It was to be determined at which strain along [11-20] under uniaxial stress the transverse strain of Mg3ZnO4 (R-3m) comes to 0.24 % within 0.02 %. Calculations were performed with MACE 0.3.16 at the MACE-MPA-0 level. Runs are available at -1, -0.5, +0.5 and +1 % only.

The search was started at +1 %. The result was -0.23 %. A value that is too low has been obtained up to this point. Since a crystal that is stretched in one direction usually shrinks across it, the setting +0.5 % is selected next, and the result is -0.11 %. According to a straight line through the last two runs, the target lies at about -0.96 %. The closest setting available, -1 %, gave 0.23 %. This lies within the tolerance, and the search is ended.